## Finding a crystal with a chosen electron affinity among films with (11-20) faces

Using WC in GPAW, we calculate the electron affinity of 14 films with (11-20) faces, one at a time, until we find one at 4.53 eV within 0.08 eV. The atomic positions and cell shapes were relaxed in advance, using r2SCAN.

From earlier calculations, we already know the band gap of each candidate. The table below lists these values.

```
candidate,crystal structure,film,band gap (eV)
ZnCdSe2(11-20),R3m,6.2 Å,1.688
CdSiTeC(11-20),R3m,3.9 Å,1.415
GeSnTeSe(11-20),R3m,4.2 Å,0.887
LuZnCuAs2(11-20),P3m1,8.1 Å,0.547
YTlS2(11-20),R-3m,4.0 Å,2.475
HfSiC2(11-20),P3m1,8.4 Å,1.219
AlBN2(11-20),P3m1,7.1 Å,2.564
Zn2BeSeS2(11-20),P3m1,3.7 Å,3.477
Ga2AsN(11-20),R3m,5.4 Å,0.344
Cd2PCl(11-20),R3m,8.6 Å,0.987
GePb3C2(11-20),P3m1,5.9 Å,0.407
Si3GeSn2(11-20),P3m1,"4.1 Å, H-capped",1.976
InSb(11-20),wurtzite,4.6 Å,1.447
B3AsP2(11-20),P3m1,6.5 Å,0.596
```

When choosing among films with (11-20) faces, it helps that a larger band gap has mostly gone with a smaller electron affinity in earlier results for such crystals. We let this guide the search. We begin with LuZnCuAs2(11-20), which gives 3.56 eV. Too low. The next candidate should have a smaller band gap, so we pick Ga2AsN(11-20), with 0.344 eV, and get 4.55 eV. So this crystal is the one we were searching for, and we can stop here.